The task is to identify which of 13 crystals that contain germanium reaches a band gap of 0.984 eV within 0.090 eV. Calculations with HSE06 in PySCF treat one candidate at a time. Structural relaxation preceded these calculations and was performed with PBEsol.

For all candidates, the mean atomic mass is already available, as listed below.

| candidate | mean atomic mass (u) |
|---|---|
| Ge3TeSeS (P3m1) | 76 |
| SiGe (Pmma) | 50 |
| ZnGeN2 (R3m) | 42 |
| SiGe7 (P-43m) | 67 |
| GeSe2 (I-42d) | 77 |
| HfGeO4 (Cmmm) | 53 |
| Si2Ge (C2/m) | 43 |
| GeTe (rock salt) | 100 |
| SiGe7 (P3m1) | 67 |
| Ge3Sn (P3m1) | 84 |
| TiNiGe (half-Heusler) | 60 |
| ZnGeAs2 (I-42d) | 72 |
| Ge7Sn (P3m1) | 78 |

Within crystals that contain germanium, earlier results link a higher mean atomic mass to a smaller value of band gap in most cases. The candidates are chosen accordingly. The first candidate is Si2Ge, with a band gap of 1.122 eV. This result is too high, so the next candidate has a higher mean atomic mass: SiGe, with 50 u. It gives 0.929 eV. This crystal matches the target 0.984 eV, so the search stops here after two runs.